My aim in this section is to find the biaxial strain in the (010) plane at which AlGa3As3P (Cm) attains a band gap of 0.799 eV, to within 0.020 eV. The calculations were done with PBEsol, using VASP 6.6.1. The available data are limited to the settings 0, +0.8, +1.6 and +2.4 %.

A first calculation at 0 % yields 0.906 eV. I began at one end of the range of settings, and the result there was too high. All remaining candidates lie on the opposite side, so the second run uses +1.6 %. It gives 0.663 eV. Drawing a straight line through the two most recent points, I expect the target at about +0.70 %. The nearest setting I can use is +0.8 %, giving 0.792 eV. That is close enough to 0.799 eV, and the search is complete.